Our question: at what thickness of a film with (001) faces does the mean nearest-neighbour distance of ScAs (rock salt) reach 2.6777 Å, within 0.0008 Å? We answer it with PBEsol calculations in the unnamed code. The answer must come from the settings we can actually run. Those are 8.1, 10.8, 13.5 and 16.2 Å, and only those.

We start at 10.8 Å. The result is 2.6677 Å.
That is too low. One run does not tell us which way to go. So we make a second run, at 16.2 Å. It gives 2.6778 Å.
Target met. At 16.2 Å the result is 2.6778 Å. The search took two runs in all.